We ask at which thickness of a hydrogen-capped film with (110) faces the electron affinity of SiGe (zinc blende) reaches 2.85 eV, within 0.03 eV, and answer with PBEsol calculations in Quantum ESPRESSO. We treat the settings as a discrete list: 3.9, 5.9, 7.8 and 9.8 Å. A run at any value outside this list is not possible.

At 5.9 Å, our first run yields 3.23 eV.

The value lies above the target. A single run gives no direction, so we add a second run at 3.9 Å, which gives 2.87 eV.

The result matches 2.85 eV within the tolerance, which ends the search.